For Ca4Bi2O (I4/mmm), the shear strain between [100] and [001] is to be found at which the band gap comes to 1.083 eV, with a tolerance of 0.005 eV. The runs are done with r2SCAN in the unnamed code. Runs may be carried out at 0, +1.5, +3 and +4.5 %, and at no other settings.

At +1.5 %, a value of 1.166 eV is found in the first run.

This is too high, and with one run it is not yet known which way to go. A second run is made at +4.5 %, giving 1.085 eV. This result is accepted, as it falls within the tolerance of the target. The search required two runs.